Among 11 crystals of space group P-4m2, one is wanted with a formation energy of −1.869 eV/atom, give or take 0.080 eV/atom. The formation energy comes from PBEsol calculations in VASP 6.6.1, run for one candidate at a time.

The mean nearest-neighbour distance of each candidate comes from earlier calculations and is collected in the following table.

| candidate | mean nearest-neighbour distance (Å) |
|---|---|
| Cd4TeS3 | 2.5712 |
| GeSn2Pb4C | 2.6497 |
| Pd2NCl | 2.1121 |
| AlB3P4 | 2.0296 |
| ZrHf2WO8 | 2.0801 |
| BeSnS2 | 2.2829 |
| Zn4Se3S | 2.4012 |
| V2AgSb3 | 2.7702 |
| LiMg2In2Ni3 | 2.6588 |
| HfVRu2O8 | 1.9424 |
| ScCuS2 | 2.3323 |

Earlier results for crystals of space group P-4m2 show that those with a larger mean nearest-neighbour distance mostly have a higher formation energy, which helps guide the choice.

The first candidate is V2AgSb3, and its formation energy comes out as 0.034 eV/atom. That is too high, so the next candidate has a smaller mean nearest-neighbour distance: BeSnS2, with 2.2829 Å. It gives −0.448 eV/atom. To bring the value down, a crystal with a smaller mean nearest-neighbour distance is needed. HfVRu2O8, with a mean nearest-neighbour distance of 1.9424 Å, gives −1.914 eV/atom. The result falls within the tolerance, so this crystal is the answer and no more candidates need checking.